## Looking among crystals of space group P-42m for a given band gap

Aim: find which of 14 crystals of space group P-42m reaches a band gap of 1.6 eV, give or take 0.1 eV. Method PBE, program Quantum ESPRESSO 7.5, one crystal at a time. The formation energy of every candidate is known from earlier calculations. I list them here.

```
candidate     formation energy (eV/atom)
Cu2AuAsSe4                       −0.0621
Ga2InSbN4                         0.1622
Zn2CdHgTe4                       −0.3664
MgZn2GeO4                        −1.4995
Y2GaInN4                         −0.7237
HfSn3O8                          −1.9674
Ga4SbAs2P                        −0.2834
Zn2CdHgSe4                       −0.5400
Hf2TiSnO8                        −2.8638
Cd3Cu3P4                          0.1604
NaLiTiCu2Se4                     −0.8697
CaMgZn2O4                        −2.0219
ScGa2InN4                        −0.5516
Zn2CdHgS4                        −0.5830
```

I go by a trend from earlier results for crystals of space group P-42m: the ones with a higher formation energy mostly have a smaller band gap.

1. I start with Hf2TiSnO8: 3.2 eV.
2. Since the value is too high, I pick MgZn2GeO4, whose formation energy is higher at −1.4995 eV/atom. Result: 1.1 eV.
3. The linear estimate from the last two results is a formation energy of roughly −1.8243 eV/atom. The closest remaining candidate is HfSn3O8, at −1.9674 eV/atom. Result: 1.6 eV.

This is the crystal I was looking for, and the search ends after three runs.